For NbAlO4 (Cmmm), the biaxial strain in the (001) plane is sought at which the minimum direct gap equals 3.06 eV to within 0.01 eV. The runs are done with G0W0@PBEsol in VASP. Structures used here come from an earlier relaxation with PBE. Runs are available only at -1, 0, +1 and +2 %.

A first calculation at 0 % yields 2.99 eV.

Too low, but the direction is not yet known, so the next run is at -1 %. It gives 3.06 eV. This is within the tolerance. The search ends after two runs.